Setting the ionisation energy of AlAs (wurtzite) by varying the thickness of a film with (10-10) faces

The ionisation energy of AlAs (wurtzite) depends on the thickness of a film with (10-10) faces. Runs with r2SCAN in the unnamed code are used to find where it comes to 5.605 eV, within 0.007 eV. Runs can only be done at 3.5, 6.9, 10.4 and 13.9 Å. Nothing in between is available.

We start at 3.5 Å and obtain 5.912 eV.

With the first run at an extreme setting giving too high a value, there was only one way to go, and 6.9 Å was run next, giving 5.659 eV.

The last step went the right way but not far enough, so the next run is at 10.4 Å. It gives 5.603 eV.

This lies within the tolerance, and the search ends.